Take NbC (rock salt). Which pressure gives it a lattice parameter a of 4.425 Å, to within 0.002 Å? We'll find out by running PET-OMAD-S in UPET. The choices are 0, 2.5, 5 and 7.5 GPa. Those are the only settings we can run.

We start at 0 GPa. That gives 4.452 Å. Right now we are too high. Here is the physics: pressure usually shortens the lattice parameters. That points to 5 GPa. The result is 4.424 Å. This one is within the tolerance. So we are finished. It took two runs.